I searched for the share of Sn replaced by Ge that gave SnSeS (single layer) a band gap of 0.978 eV within 0.040 eV, calculating each setting with PBE in PySCF. I was limited to runs at 0, 25, 50, 75 and 100 %, so no intermediate settings were tried.

The starting point was 25 %, and the run there gave 0.611 eV.

The result fell short of the target, and I did not yet know which way to go, so I ran 0 % next to find out. It gave 0.961 eV. That matched the target of 0.978 eV within the tolerance, so I stopped.